Task: among 11 crystals that contain nickel, find one whose density is 13.9 g/cm³, within 0.4 g/cm³. The density comes from RPBE calculations in VASP, done one at a time. The table below gives the mean atomic mass of each candidate, known in advance.

| candidate | structure | mean atomic mass (u) |
|---|---|---|
| FeNi3 | Cu3Au type | 58.0 |
| Ni3Si | Cu3Au type | 51.0 |
| NiP | zinc blende | 44.8 |
| NiSi2 | fluorite | 38.3 |
| NiPdIrWMo | Cm | 127.4 |
| ZrNi3 | P6/mmm | 66.8 |
| LuNiC2 | Amm2 | 64.4 |
| AlNi | CsCl type | 42.8 |
| NiO | rock salt | 37.3 |
| AlNi3 | Cu3Au type | 50.8 |
| NiPdIrWMo | P-3m1 | 127.4 |

Earlier results for crystals that contain nickel show that those with a higher mean atomic mass mostly have a higher density. This guides the choice of the next candidate.

The first candidate is AlNi3. Its density comes out as 7.2 g/cm³. The value lies below the target, so the next candidate needs a higher mean atomic mass. NiPdIrWMo (Cm), with 127.4 u, gives 14.2 g/cm³. This crystal meets the target, which ends the search after two runs.